Setting the mean nearest-neighbour distance of Ta2SiGe (Pmmm) by adjusting the pressure

Here I determine the pressure at which Ta2SiGe (Pmmm) reaches a mean nearest-neighbour distance of 2.615 Å, within 0.001 Å, by calculation with PBE in GPAW. For the calculations, I am limited to 0, 1.5, 3 and 6 GPa.

My first calculation is at 0 GPa, and the result is 2.627 Å.

So far the value is too high. From physics, pressure usually brings the atoms closer together. I therefore continue with 3 GPa, and the result is 2.615 Å. I am now within the tolerance of the target and stop after two runs.